Target: a band gap of 1.49 eV (within 0.10 eV) among 12 crystals of 5 elements. Candidates are calculated one at a time with PBEsol using VASP 6.6.1.

The following values of formation energy come from earlier calculations on the candidates.

| candidate | structure | formation energy (eV/atom) |
|---|---|---|
| BaSrHfSnO6 | P4/mmm | -2.917 |
| ScTaNbAlO8 | Cm | -3.078 |
| Sc4AlGaIn2N8 | Cm | -1.145 |
| Zr2Si2GeSnN8 | Pm | -0.794 |
| Si4GeSn2PbO16 | Cm | -2.047 |
| ZrHfSiSnS8 | Pmmm | -0.871 |
| Mg2Cd2SiGeO8 | Imm2 | -2.073 |
| GaIn2SbAsP | Pm | -0.120 |
| Li4Hf2SiGeO10 | P-4m2 | -2.728 |
| Mg5HgTe3Se2S | Cm | -0.884 |
| ZnHgSi2B4C2 | Pm | 0.426 |
| CdHg2SnTeS3 | I4/mmm | -0.232 |

In earlier results for crystals of 5 elements, those whose formation energy is higher mostly have a smaller band gap. The selection follows this rule, restricted to crystals of 5 elements.

Starting with Sc4AlGaIn2N8, the calculated band gap is 0.96 eV. This is too low, so a crystal with a lower formation energy is next: Si4GeSn2PbO16, with -2.047 eV/atom. It gives 1.53 eV. With this result the crystal meets the target of 1.49 eV, after two runs in all.